### Finding the biaxial strain in the (001) plane that gives Zn2Te3O8 (C2/c) a chosen band gap

The question is which biaxial strain in the (001) plane brings the band gap of Zn2Te3O8 (C2/c) to 3.361 eV, within 0.009 eV. Runs with PBEsol in VASP are used to find it. The available runs cover the settings 0, +1, +2 and +3 %. No other setting can be run.

The search begins at +1 %, which gives 3.292 eV. The first value falls below the target. A second run at 0 % is needed to find the direction, and it gives 3.218 eV.

A linear estimate puts the target at roughly +1.9 %. The nearest setting, +2 %, gives 3.357 eV. This value is within the tolerance. The search ends after three runs.